Task: find the biaxial strain in the (100) plane at which the mean nearest-neighbour distance of Si3GeO8 (C2/m) reaches 1.787 Å, within 0.001 Å. Each trial is a CHGNet 0.3.0 calculation in the chgnet package. Runs can only be set up at the following settings: -1, -0.5, 0, +0.5 and +1 %.

We start at 0 % and obtain 1.792 Å. So far the result is too high, and it is known that stretching a crystal usually moves its atoms apart. The search therefore continues with -1 % and obtains 1.782 Å.

A straight line through the last two runs reaches the target at about -0.50 %. The nearest available setting is -0.5 %, which gives 1.787 Å. This result lies within the tolerance, and the search ends here.

Below, each run appears in the order it was made.

| strain (%) | mean nearest-neighbour distance (Å) |
|---|---|
| 0 | 1.792 |
| -1 | 1.782 |
| -0.5 | 1.787 |